Which of 15 crystals of space group Cm that contain antimony has a maximum zone-centre phonon frequency without LO shift of 126 cm⁻¹, within 20 cm⁻¹, was determined by calculating the maximum zone-centre phonon frequency without LO shift of the candidates one by one with PET-OMat-S in UPET. Below, the volume per atom known from earlier calculations is tabulated for each of the candidates.

```json
[
  {"candidate": "Al5In3Bi2Sb4P2", "volume per atom (Å³)": 30.509},
  {"candidate": "GaGe2SbTe5", "volume per atom (Å³)": 32.797},
  {"candidate": "Ge2BiSb3Te8", "volume per atom (Å³)": 31.339},
  {"candidate": "Ga2InSbAs2", "volume per atom (Å³)": 27.677},
  {"candidate": "Al2Sb6PN7", "volume per atom (Å³)": 16.972},
  {"candidate": "Ga5SbAs2P4", "volume per atom (Å³)": 23.107},
  {"candidate": "ScGe2SbTe5", "volume per atom (Å³)": 31.328},
  {"candidate": "Tl5BiSb4", "volume per atom (Å³)": 39.855},
  {"candidate": "Al8SbP7", "volume per atom (Å³)": 21.859},
  {"candidate": "In8SbP7", "volume per atom (Å³)": 27.578},
  {"candidate": "Ni3Sn2Sb2", "volume per atom (Å³)": 18.467},
  {"candidate": "AlGa6Sb7", "volume per atom (Å³)": 30.046},
  {"candidate": "AlIn4Sb2As3", "volume per atom (Å³)": 30.835},
  {"candidate": "Ga8SbP7", "volume per atom (Å³)": 21.877},
  {"candidate": "In2B3Sb3As2", "volume per atom (Å³)": 21.248}
]
```

The choice of the next candidate was based on earlier results for crystals of space group Cm that contain antimony, according to which a larger volume per atom is mostly accompanied by a lower maximum zone-centre phonon frequency without LO shift.

Initially, Ga5SbAs2P4 was calculated, and its maximum zone-centre phonon frequency without LO shift was found to be 352 cm⁻¹. A crystal with a larger volume per atom was required, since the result was too high. For Ge2BiSb3Te8, with 31.339 Å³, the calculation yielded 155 cm⁻¹. According to a linear estimate, the target corresponded to a volume per atom of about 32.551 Å³. The next candidate was GaGe2SbTe5 (32.797 Å³), which gave 201 cm⁻¹. Contrary to expectation, the value obtained for GaGe2SbTe5 lies further from the target, showing that the volume per atom alone does not govern the outcome. The search was continued. A crystal with a larger volume per atom was required, since the result was too high. For Tl5BiSb4, with 39.855 Å³, the calculation yielded 128 cm⁻¹. This crystal matches the target of 126 cm⁻¹ within the tolerance and was accordingly taken as the result of the search.